Calculations with r2SCAN in the unnamed code, made for one candidate at a time, are used to identify which of 15 crystals that contain oxygen has a Young's modulus of 127 GPa, within 8 GPa.

For each candidate, the volume per atom is known from earlier calculations and is given here.

| candidate | volume per atom (Å³) |
|---|---|
| Mg2TaO3 (P-3m1) | 9.71 |
| GeO2 (Pbcn) | 9.13 |
| Sc2SiGeO7 (Cm) | 11.97 |
| Hf3TiO8 (Immm) | 12.02 |
| Al3InO6 (R-3) | 10.05 |
| AlRuO3 (cubic perovskite) | 9.86 |
| LuGaO3 (R3c) | 11.16 |
| YGa2InO6 (P-3m1) | 11.93 |
| NaTaO3 (R3c) | 11.83 |
| MgO (wurtzite) | 11.78 |
| MgNb2O6 (C2/m) | 12.39 |
| SrGe2PbO6 (P4/mmm) | 11.17 |
| Si2N2O (Cmc2_1) | 11.87 |
| Mg2Zn3CdO6 (R3) | 12.44 |
| SnSiO4 (F-43m) | 22.20 |

Earlier results for crystals that contain oxygen show that those with a larger volume per atom mostly have a lower Young's modulus, and this guides the choice. For the first candidate, GeO2, the Young's modulus comes out as 375 GPa. Too high a result leads to Mg2Zn3CdO6, a candidate with a larger volume per atom (12.44 Å³). The calculation gives 107 GPa. Joining the last two results by a straight line gives a volume per atom of roughly 12.19 Å³ for the target. With a volume per atom of 12.02 Å³, Hf3TiO8 is the closest of those left, and its result is 282 GPa. Since the result exceeds the target, the next candidate is MgNb2O6, with a larger volume per atom of 12.39 Å³. Its result is 132 GPa. This crystal is therefore the one sought, and the search ends.